We searched 15 crystals that contain tin for one with a minimum direct gap of 3.289 eV, within 0.100 eV, computing the minimum direct gap of each candidate in turn with PBE in GPAW 26.7.0. The volume per atom of every candidate is available from earlier calculations and is collected here.

| candidate | structure | volume per atom (Å³) |
|---|---|---|
| Ba2SrTi2SnO9 | Cmmm | 13.30 |
| Si7Ge8Sn | P-4m2 | 22.95 |
| CsSnPbF5 | Fmmm | 22.08 |
| HfSiSnO6 | P2 | 20.55 |
| Si5Sn | P31m | 22.68 |
| BaLi2SnSe4 | I-42m | 27.82 |
| ZrSnPb2O6 | I4/m | 14.10 |
| Mg2TiSnO6 | P4mm | 13.64 |
| Ge3Sn2Te5 | Cm | 30.06 |
| Si2SnO6 | C222 | 16.66 |
| SnSiO3 | cubic perovskite | 10.27 |
| RbSnIBr2 | P4/mmm | 43.14 |
| Si5Sn | I-4m2 | 22.73 |
| Si2GeSnO8 | P2/m | 9.55 |
| BaSnO2F2 | R3m | 15.18 |

For crystals that contain tin, earlier results show a smaller minimum direct gap mostly where the volume per atom is larger, so this trend guides the search.

The first candidate is HfSiSnO6, whose minimum direct gap comes out as 3.407 eV. The value is above the target, and the next candidate therefore has a larger volume per atom. For CsSnPbF5, with 22.08 Å³, the result is 3.342 eV. The result falls within the tolerance, so this is the crystal the search was looking for.